## Finding the thickness of a film with (100) faces that gives NbWSi2Ge2 (C2/m) a chosen density of states near the Fermi level

We want the density of states near the Fermi level of NbWSi2Ge2 (C2/m) to come to 0.42 states/eV per atom, within 0.01 states/eV per atom, and ask which thickness of a film with (100) faces achieves this. The answer comes from r2SCAN calculations in GPAW. We can carry out runs at 4.1, 8.1, 12.2 and 16.3 Å and at no other settings.

Starting at 4.1 Å, we find 0.72 states/eV per atom. An extreme setting was used first, and it produced a value above what we want. The search can only go one way from there. The next run, with 8.1 Å, gives 0.52 states/eV per atom.

Since we are closer but not yet there, the next run goes further, to 12.2 Å. It gives 0.50 states/eV per atom. The result has moved towards the target without reaching it, so we go further, to 16.3 Å, and find 0.42 states/eV per atom. This meets the tolerance, and no further runs are needed.